For MgAl2SiO6 (P-3m1), the biaxial strain in the (0001) plane giving a minimum direct gap of 2.4 eV within 0.1 eV is located with PBEsol+D3(BJ) calculations in SIESTA 5.4.2. The settings available for runs are limited to -3, -1.5, 0, +1.5 and +3 %.

The first run, at +3 %, gives 0.8 eV. A result below the target was obtained at the very first setting, which lay at one end of the range. Only one direction was therefore left open, and +1.5 % was run next, giving 1.1 eV. Continuing in the same direction, a run at −1.5 % gives 1.9 eV. A linear estimate from the last two runs puts the target near −3.4 %. At −3 %, the closest setting available, 2.4 eV is obtained. This result lies within the tolerance of the target value, so no further runs were made.